# Screening films that contain zirconium for a specified density of states near the Fermi level

Calculations with PBE in SIESTA were used to find, among 10 films that contain zirconium, one whose density of states near the Fermi level is 0.57 states/eV per atom, within 0.05 states/eV per atom. One candidate was calculated at a time. For each candidate the mean nearest-neighbour distance was known beforehand from earlier calculations, as shown in the following table.

```
candidate	crystal structure	film	mean nearest-neighbour distance (Å)
ZrCo2Si2(100)	I4/mmm	3.7 Å	2.3341
ZrHf(10-10)	R-3m	3.6 Å	2.9389
Zr4Zn2CoPd(110)	–	10 Å, Co at the surface	2.7300
Zr3Hf(0001)	P6_3/mmc	7.6 Å	3.0977
Zr2TiN3(001)	I4/mmm	6.8 Å	2.1837
ZrSb(001)	–	8 Å, Sb at the surface	2.9081
ZrPtGe2(100)	Pmn2_1	8.2 Å	2.6324
ZrHfN2(110)	P4/mmm	9.1 Å	2.2250
Zr3N2(0001)	R-3c	5.2 Å	2.1153
MgZrSb2(11-20)	R-3m	6.0 Å	2.9082
```

For films that contain zirconium, a larger mean nearest-neighbour distance has been found in earlier results to go mostly with a higher density of states near the Fermi level. The choice was guided by this. The first calculation was done for ZrHfN2(110) and gave a density of states near the Fermi level of 0.37 states/eV per atom. Too low a result was obtained, and the next candidate, ZrPtGe2(100), was picked for its larger mean nearest-neighbour distance of 2.6324 Å. Its result is 0.52 states/eV per atom. The tolerance is met, so this is the crystal that was being looked for.